Adjusting pressure to bring Co (hcp) to a target lattice parameter c

Question: at which pressure does the lattice parameter c of Co (hcp) reach 3.8971 Å, within 0.0040 Å? I answer it with PBEsol calculations in the unnamed plane-wave code. Runs are possible at 0, 5, 10, 15 and 20 GPa only, so I have to work with those points.

Starting point: 20 GPa, giving 3.8784 Å. The value so far is too low. Since pressure usually shortens the lattice parameters, I moved to 10 GPa, which gives 3.9195 Å.

A straight line through the last two runs reaches the target at about 15.5 GPa. The nearest available setting is 15 GPa, which gives 3.8985 Å. The result matches the target of 3.8971 Å closely enough, so I end the search.